This entry looks for an ionisation energy of 5.01 eV, to within 0.10 eV, among 12 films that contain silicon, calculating one candidate at a time with WC in SIESTA 5.4.2. The geometries used here come from an earlier relaxation with PBE.

The table below collects the band gap of each candidate, known from previous calculations.

```
candidate          crystal structure                    film  band gap (eV)
Y2Si2O7(110)                       –  11 Å, O at the surface          4.331
SiSe2(110)                     I-42d                   8.5 Å          1.884
LaSi(010)                       Pnma                   4.0 Å          0.219
SiGeO4(010)                       Pc                  14.3 Å          2.892
LaNbSi2O8(100)                 I-4m2                  10.4 Å          2.315
Si2Sn(010)                      Imm2        18.6 Å, H-capped          0.445
K2SiPbTe4(010)                  C2/m                   4.2 Å          1.748
Si4Ge2SnC3(11-20)                R3m                   3.5 Å          0.571
SiGeSn2(110)                    Imm2         8.3 Å, H-capped          1.106
SiGe3Sn2(11-20)                 P3m1         4.2 Å, H-capped          1.733
Si3N4(0001)                   P6_3/m                   7.3 Å          1.745
BaAl2Si2(010)                   Pnma                   4.3 Å          0.446
```

Within films that contain silicon, earlier results mostly pair a larger band gap with a higher ionisation energy. The selection follows this. SiSe2(110) is calculated first and gives 6.11 eV. The result lies above the target, so the search moves to a smaller band gap. SiGeSn2(110), at 1.106 eV, gives 4.79 eV. Below target, so the next pick is Si3N4(0001), whose band gap, 1.745 eV, is larger. Result: 5.71 eV. A linear estimate from the last two results places the target near a band gap of 1.259 eV. The closest remaining candidate is SiGe3Sn2(11-20) (1.733 eV), which gives 4.95 eV. Close enough to 5.01 eV. This crystal is the one, found after four runs.